# Pressure required for a given density in SnTe (rock salt)

The pressure giving a density of 7.008 g/cm³ ± 0.040 g/cm³ for SnTe (rock salt) is sought. Runs are made with PBE in GPAW. The available settings are limited to 0, 1.5, 3 and 6 GPa.

A first run at 0 GPa gives 6.267 g/cm³. Because pressure raises the density, and the value obtained so far is too low, the search was moved to 3 GPa. This run gave 6.681 g/cm³.

The linear estimate is about 5.4 GPa. Nearest setting: 6 GPa. Result: 7.027 g/cm³. The value is within the tolerance, and the search was stopped here, after three runs.